## Searching among films that contain magnesium for a target work function

The question in this part is which of 10 films that contain magnesium has a work function of 4.53 eV, within 0.06 eV, where the work function is calculated for one candidate at a time with LDA in VASP.

The table below gives the mean nearest-neighbour distance for each candidate, taken from earlier calculations.

\begin{tabular}{lrrr}
\hline
candidate & crystal structure & film & mean nearest-neighbour distance (Å) \\
\hline
MgAl2(11-20) & P-3m1 & 4.4 Å & 2.813 \\
Mg2Ni(101) & I4/mcm & 7.9 Å & 2.463 \\
SrCa2Mg3Sc3Cd3(110) & – & 8 Å, Ca at the surface & 2.986 \\
SrMgScCd(110) & – & 8 Å, Sr at the surface & 3.010 \\
MgCuO2(001) & I4\_1/amd & 4.5 Å & 2.000 \\
Mg5Al6Sn4(11-20) & – & 7 Å, Sn at the surface & 2.828 \\
Mg2PtSi(10-10) & P6\_3/mmc & 11.0 Å & 2.541 \\
MgB2(11-20) & P6/mmm & 7.6 Å & 1.904 \\
Mg9CdBi2(111) & – & 8 Å, Bi at the surface & 3.052 \\
CaMg2Sn3(100) & – & 11 Å, Ca at the surface & 2.922 \\
\hline
\end{tabular}

For films that contain magnesium, earlier results indicate that a larger mean nearest-neighbour distance usually goes together with a smaller work function. This helped in deciding which candidate to try.

The search begins with Mg2PtSi(10-10), for which the calculation gives 3.89 eV. Since the result is too low, I chose a crystal with a smaller mean nearest-neighbour distance next, namely MgCuO2(001) (2.000 Å), and it gives 5.07 eV. This is too high, so the next candidate should have a larger mean nearest-neighbour distance: Mg2Ni(101), with a mean nearest-neighbour distance of 2.463 Å, which gives 3.93 eV. Over three runs, no crystal with the desired properties turned up. According to the guiding rule and the values computed along the way, the mean nearest-neighbour distance of the wanted crystal ought to lie between 2.000 Å and 2.463 Å, but none of the remaining candidates does. The nearest value we reached was MgCuO2(001)'s, at 5.07 eV.